Screening crystals of three elements by band gap

The question was which of 12 crystals of three elements has a band gap of 0.6 eV, within 0.1 eV. I calculated the band gap one candidate at a time with PBE+D4 in CP2K.

The table gives the mean atomic mass, known beforehand, for each candidate.

| candidate | structure | mean atomic mass (u) |
|---|---|---|
| Cd4CuAg7 | P-3m1 | 106 |
| BiAsO4 | P2_1/c | 58 |
| In3SbAs2 | I-4m2 | 103 |
| KBrO3 | R3m | 33 |
| MgZnO2 | Cmmm | 30 |
| BiSbTe3 | P2/m | 143 |
| LiCuBr2 | P-4m2 | 58 |
| In2TeSe | Cm | 109 |
| Zn2TeS | P-4m2 | 73 |
| Al2SbP | P-4m2 | 52 |
| Ga2PN | P-4m2 | 46 |
| Cd6Se5S | P3m1 | 92 |

Among crystals of three elements, a higher mean atomic mass has mostly gone with a smaller band gap in earlier results. That steered which candidate I picked next.

1. Starting with MgZnO2, I got a band gap of 1.9 eV.
2. Since the result was too high, I moved to a crystal with a higher mean atomic mass, Zn2TeS (73 u), and got 0.9 eV.
3. Going by a straight line through the last two results, a mean atomic mass of about 86 u should hit the target. That made Cd6Se5S, with 92 u, the next choice, and it gave 0.6 eV.

That matches the target of 0.6 eV, so the search among the crystals ended here after three runs.